For Zr3Hf2S10 (single layer), the question is which biaxial strain in its plane gives an electron affinity of 5.356 eV, to within 0.010 eV. It is answered with PBE calculations in GPAW. Runs can be performed only at -2.4, -1.2, 0, +1.2 and +2.4 %.

The search starts at 0 %, which gives 5.245 eV.

Too low, but a single run cannot show which way to go. A second run at +2.4 % gives 5.142 eV.

The straight line through the two most recent runs meets the target at about -2.6 %. At -2.4 %, the nearest setting, the result is 5.354 eV.

This is within the tolerance, so the search ends.